Searching among crystals that contain gallium for a chosen effective hole mass

The task is to find, among 8 crystals that contain gallium, one with an effective hole mass of 0.345 mₑ, give or take 0.004 mₑ. Candidates are calculated one by one with SCAN in GPAW 26.7.0. Each structure had first been relaxed with r2SCAN+D3(BJ), a separate method from that used for the calculations themselves. Previous calculations supply the band gap of all the candidates, gathered in the table below.

| candidate | band gap (eV) |
|---|---|
| GaIn3TeSeS2 (P3m1) | 0.888 |
| Ga2TeSe (P6_3mc) | 0.825 |
| Ga4Se3S (Cm) | 1.511 |
| GaIn3Te2S2 (P3m1) | 0.761 |
| GaIn3Se2S2 (P3m1) | 1.022 |
| GaTeCl (Pnnm) | 2.487 |
| Ga2TeS (R3m) | 0.919 |
| GaInS2 (R3m) | 1.368 |

Among crystals that contain gallium, a larger band gap has usually gone hand in hand with a larger effective hole mass. That pattern steers the search.

The search opens with Ga2TeSe, and the result is 0.268 mₑ. The last result is too low. Going to a larger band gap means Ga4Se3S, with 1.511 eV, and its result is 0.348 mₑ. Ga4Se3S meets the target with 0.348 mₑ, after two runs.